The search ran over 8 crystals with the cubic perovskite structure, looking for a lattice parameter a of 3.85 Å within 0.01 Å. Candidates were calculated one after another with vdW-DF-cx in VASP 6.6.1.

What we knew going in was the mean atomic mass of each candidate, shown below.

| candidate | mean atomic mass (u) |
|---|---|
| TiGeO3 | 33.7 |
| LaNbO3 | 56.0 |
| GeSnO3 | 47.9 |
| HfGeO3 | 59.8 |
| ZrGeO3 | 42.4 |
| CaTiO3 | 27.2 |
| SrTiO3 | 36.7 |
| BaNbO3 | 55.6 |

For crystals with the cubic perovskite structure, earlier results suggested that when the mean atomic mass was higher, the lattice parameter a was mostly larger too. That steered the choice.

The search began with SrTiO3, at 3.91 Å. Since the result was above the target, we moved to a lower mean atomic mass and took CaTiO3 (27.2 u), which gave 3.85 Å. So this was the crystal we had been looking for.